Aim: find the pressure at which CuAgCl2 (P-4m2) has a maximum zone-centre phonon frequency without LO shift of 269.9 cm⁻¹, within 2.0 cm⁻¹, using PBEsol in GPAW 26.7.0. Calculations can be done at 0, 1, 2, 3 and 4 GPa and at no other settings.

The search starts at 0 GPa, which gives 240.3 cm⁻¹. The opening run took the outermost setting and fell short of the target. This leaves a single direction open. Moving to 1 GPa gives 250.2 cm⁻¹. A straight line through the two latest runs hits the target at about 3.0 GPa. At 3 GPa, the nearest available setting, the result is 268.7 cm⁻¹. The result is within tolerance, which ends the search after three runs.